**Selection of a crystal by mean nearest-neighbour distance from crystals of space group Pnma**

This search looked for a crystal among 14 crystals of space group Pnma whose mean nearest-neighbour distance came to 2.5354 Å within 0.0400 Å, calculating each candidate in turn with SevenNet-0 in SevenNet.

For all candidates, the mean atomic mass had been known in advance:

| candidate | mean atomic mass (u) |
|---|---|
| LiCdPO4 | 30.62 |
| ZnSiO3 | 28.29 |
| LaLuO3 | 72.38 |
| HfSO5 | 41.51 |
| HfPbO3 | 86.74 |
| Co2Ge | 63.50 |
| LaInO3 | 60.35 |
| LiScO2 | 20.97 |
| ScHO2 | 19.49 |
| PdGe | 89.53 |
| CaRuO3 | 37.83 |
| CrP | 41.48 |
| SrNbO3 | 45.70 |
| TiSi | 37.98 |

The choice of candidates followed earlier results for crystals of space group Pnma, in which a higher mean atomic mass mostly came with a larger mean nearest-neighbour distance.

1. The first candidate, CrP, gave a mean nearest-neighbour distance of 2.2917 Å.
2. Since the value was below the target, the search moved to a higher mean atomic mass with Co2Ge, at 63.50 u, which gave 2.3785 Å.
3. This was too low, so a crystal with a higher mean atomic mass came next: HfPbO3, with 86.74 u. It gave 2.1984 Å.
4. With HfPbO3, the result went the wrong way despite the rule of thumb, which showed that the mean atomic mass alone did not settle the matter. The search was continued. A result that low called for a higher mean atomic mass. The next candidate, PdGe, with a mean atomic mass of 89.53 u, gave 2.5219 Å.

This was the crystal that had been looked for, and the search ended.